The task is to find the biaxial strain in the (100) plane at which AlIn2Sb2As (Imm2) has a volume per atom of 31.977 Å³. A deviation of 0.100 Å³ is allowed. Each run is a calculation with PBE+D4, done in CP2K 2026.2. The runs can be done at 0, +1.2, +2.4 and +3.6 %. No other settings are possible.

The first run is at 0 %. It gives 30.731 Å³. The value so far is too low. We know that stretching a crystal usually gives it more volume. So the next setting is +1.2 %, on the side this points to. It gives 31.225 Å³. This is closer, but the target is not yet reached. We go further, to +2.4 %. There we get 31.745 Å³. The last step went the right way, but not far enough. So the next run is at +3.6 %, further on. It gives 32.256 Å³. The search ends without a match. The results for +2.4 % and +3.6 % lie on either side of 31.977 Å³. Both miss the tolerance. We report +2.4 %, which comes closest with 31.745 Å³. Drawing a straight line between the two results gives about +2.9 % for the target.